**Crystals that contain barium: selection of a candidate by maximum zone-centre phonon frequency without LO shift**

Which of 11 crystals that contain barium has a maximum zone-centre phonon frequency without LO shift of 317 cm⁻¹, to within 20 cm⁻¹? To answer this, candidates are calculated one after another with SevenNet-0 in SevenNet.

The following table gives the known mean atomic mass for every candidate.

| candidate | structure | mean atomic mass (u) |
|---|---|---|
| Ba3Zr2Te7 | I4/mmm | 124.0 |
| Ba3SeO2 | P-3m1 | 87.2 |
| Ba3SrZr2Pb2O12 | I4mm | 64.4 |
| BaSrZrNbO6 | P4mm | 50.5 |
| BaZrS3 | P6_3/mmc | 64.9 |
| Ba6SiGeI4 | Fdd2 | 119.4 |
| Ba2Zr3PbO9 | P4/mmm | 60.0 |
| Ba2Br2O | Cmmm | 90.1 |
| Ba3Na2Sr3 | R3m | 90.1 |
| BaHfFe2Si2 | P4mm | 80.6 |
| BaZrO2F2 | R3m | 49.8 |

In earlier results for crystals that contain barium, the crystals with a higher mean atomic mass mostly have a lower maximum zone-centre phonon frequency without LO shift. The search makes use of this.

For Ba3Na2Sr3, the first candidate, the maximum zone-centre phonon frequency without LO shift comes out as 97 cm⁻¹. Since the result is too low, the search moves to a lower mean atomic mass. The candidate BaZrS3, whose mean atomic mass is 64.9 u, gives 360 cm⁻¹. This is too high, so a crystal with a higher mean atomic mass is taken next. The choice is BaHfFe2Si2, with a mean atomic mass of 80.6 u, and it gives 400 cm⁻¹. The value obtained for BaHfFe2Si2 runs counter to the rule of thumb and lies further from the target. Other influences besides the mean atomic mass are thus at work, and the search goes on. As the result exceeds the target, the next candidate should have a higher mean atomic mass. Ba3SeO2, at 87.2 u, is chosen and yields 308 cm⁻¹. It is thus the crystal that was sought, and the search ends here.